Which of 12 crystals that contain lanthanum has a density of states near the Fermi level of 0.77 states/eV per atom, within 0.04 states/eV per atom? The density of states near the Fermi level is calculated with optB88-vdW in CP2K 2026.2, one candidate at a time. Earlier calculations provide the mean nearest-neighbour distance of every candidate, listed below.

\begin{tabular}{lrr}
\hline
candidate & structure & mean nearest-neighbour distance (Å) \\
\hline
LaB6 & Pm-3m & 1.86 \\
CaLa2Zr & P-3m1 & 3.45 \\
CaLa2Sc & P-3m1 & 3.50 \\
CaLa2Hf & P-3m1 & 3.44 \\
LaGa2 & Imma & 2.85 \\
LaAg & CsCl type & 3.33 \\
LaPd2Ge2 & I4/mmm & 2.72 \\
La3InN & Pm-3m & 2.80 \\
LaIn2 & Imma & 3.12 \\
LaH2 & fluorite & 2.45 \\
LaCo2Si2 & I4/mmm & 2.47 \\
LaYC2I2 & Cm & 2.31 \\
\hline
\end{tabular}

Among crystals that contain lanthanum, those with a larger mean nearest-neighbour distance have mostly had a higher density of states near the Fermi level in earlier results, and the choice of candidates follows this.

CaLa2Zr comes first and gives 1.24 states/eV per atom. To bring the value down, LaGa2 with a smaller mean nearest-neighbour distance (2.85 Å) is calculated next: 0.66 states/eV per atom. To bring the value up, LaIn2 with a larger mean nearest-neighbour distance (3.12 Å) is calculated next: 0.76 states/eV per atom. The result is within the tolerance, and this crystal is the one sought.